The goal is a band gap of 4.161 eV, within 0.090 eV, and the candidates are 10 crystals that contain aluminium. Calculations with vdW-DF-cx in SIESTA are done for one candidate at a time. Before these calculations, the structures were relaxed with PBE.

Each candidate's mean atomic mass is already available and is shown in the table below.

| candidate | structure | mean atomic mass (u) |
|---|---|---|
| La2MnAlO6 | P4/mmm | 46 |
| AlTlO2 | Fd-3m | 66 |
| AlFeCo2 | Heusler | 50 |
| AlGa2SbAs2 | I-4m2 | 73 |
| AlGaIn2O6 | R3 | 42 |
| AlN | wurtzite | 20 |
| Sc2Al2BN5 | R3m | 22 |
| ScAlInN3 | Cc | 38 |
| AlGaIn8As8P2 | Pm | 84 |
| Al7As4P3 | C2 | 42 |

Earlier results for crystals that contain aluminium show that those with a higher mean atomic mass mostly have a smaller band gap. This guides the choice of candidates.

The search begins with AlFeCo2. Its band gap is 0.000 eV. This is too low, so the next candidate has a lower mean atomic mass: AlN, whose mean atomic mass is 20 u. It gives 4.185 eV. That value is close enough to 4.161 eV, so this crystal is the one sought, found after two runs.